Among 13 crystals that contain lithium, a crystal with a transverse speed of sound of 1.35 km/s within 0.08 km/s is sought. The candidates are calculated one after another with r2SCAN in GPAW. For each candidate, the mean nearest-neighbour distance obtained in earlier calculations is given in the table below.

```
candidate      structure  mean nearest-neighbour distance (Å)
LiI            rock salt                                3.017
Li3SbTe4           P-43m                                2.771
Na3LiH4            Pm-3m                                2.322
BaLi2Se2          I4/mmm                                2.755
Li2Se       antifluorite                                2.601
LiHg           CsCl type                                2.871
LiPb              P4/mmm                                3.070
NaLi5Bi2            P3m1                                2.845
LiZn               Fd-3m                                2.645
NaLi5Sb2            P3m1                                2.783
Li2Mg2BiAs         P-4m2                                2.764
LiCoIrSi           F-43m                                2.439
Li2CuPb            F-43m                                2.772
```

Earlier results indicate that, within crystals that contain lithium, the transverse speed of sound mostly falls as the mean nearest-neighbour distance rises: those with a larger mean nearest-neighbour distance have a lower transverse speed of sound. The search was directed on this basis.

Calculation of BaLi2Se2 as the first candidate yields 2.33 km/s.

The result lies above the target. Accordingly, LiPb, whose mean nearest-neighbour distance of 3.070 Å is larger, is calculated next and gives 1.31 km/s.

The target of 1.35 km/s is reached within the tolerance, and the search was completed after two runs with this crystal.